Among crystals that contain gallium, one with the right density

The search covers 13 crystals that contain gallium, looking for one with a density of 4.8 g/cm³, within 0.1 g/cm³. Each candidate is calculated separately with PBEsol in VASP. The mean atomic masses of all candidates are known from the start:

| candidate | structure | mean atomic mass (u) |
|---|---|---|
| Ga2S3 | Cc | 47.1 |
| Ga2In5SbAs6 | R3m | 91.8 |
| Al2Ga4SbAs3P2 | Cm | 61.8 |
| GdAl2GaO6 | Cm | 37.7 |
| AlGaRh2 | P-3m1 | 75.6 |
| GaAlSb2 | R3m | 85.1 |
| Al2GaN3 | C222 | 27.6 |
| Al2GaIn5Sb2N6 | Pm | 64.1 |
| Al2Ga3Sb4P | Imm2 | 78.1 |
| Al3Ga2InPN5 | Cm | 36.4 |
| Ga5CuSe8 | P-42m | 74.6 |
| Ga2InSb3 | P3m1 | 103.3 |
| Ga3InBAs5 | R3m | 70.9 |

Within crystals that contain gallium, earlier results link a higher mean atomic mass to a higher density in most cases. That link steers the choice.

For Ga2In5SbAs6, the first candidate, the result is 5.5 g/cm³. The result is too high. Aiming lower, we pick a candidate with a lower mean atomic mass, namely Al2Ga3Sb4P with 78.1 u, and obtain 4.8 g/cm³. That is close enough to the target to end the search, after two runs, with this crystal.